Among 9 films that contain oxygen, we look for an ionisation energy of 3.855 eV, to within 0.100 eV, running PBEsol in the unnamed code for one candidate after another. The mean nearest-neighbour distance of each candidate is known from earlier calculations, as listed below.

```
candidate         crystal structure    film  mean nearest-neighbour distance (Å)
Ba2HfO4(001)                 I4/mmm  13.3 Å                                 2.26
CaRu2O6(11-20)                P-31m   5.2 Å                                 1.86
LaYO3(10-10)                    R32   6.9 Å                                 2.19
ZnCd2HgO4(11-20)               P3m1   3.5 Å                                 2.01
Sr2ZrHfO6(100)                 I4/m  11.5 Å                                 2.11
LiTaO3(11-20)                   R3c  10.3 Å                                 1.89
SrBiSbO6(11-20)                P312  10.9 Å                                 2.04
TiWO5(100)                   Pmn2_1   5.7 Å                                 1.78
Ca2SnO4(100)                   Pbam   5.7 Å                                 2.11
```

Guiding the choice is a trend from earlier results for films that contain oxygen: those with a larger mean nearest-neighbour distance mostly have a lower ionisation energy.

For ZnCd2HgO4(11-20), the first candidate, the ionisation energy is 5.501 eV.

Above target, so the search moves to a larger mean nearest-neighbour distance: Ba2HfO4(001) at 2.26 Å gives 3.821 eV.

This is the crystal that was looked for. It meets 3.855 eV, and the search needed two runs.